For IrSn (NiAs type), we look for the strain along [1-100] under uniaxial stress that gives a density of states near the Fermi level of 0.52 states/eV per atom within 0.01 states/eV per atom. The density of states near the Fermi level is calculated with PBE, using CP2K. Only the following settings can be used in a run: 0, +1.5, +3 and +4.5 %.

We start at 0 %. The result is 0.45 states/eV per atom. The result of the first run, made at the edge of the range of settings, was below the target. This leaves settings on one side only. Of these, +3 % is run next, with the result 0.52 states/eV per atom. No further runs are needed, because this value is within the tolerance. In total, the search took two runs.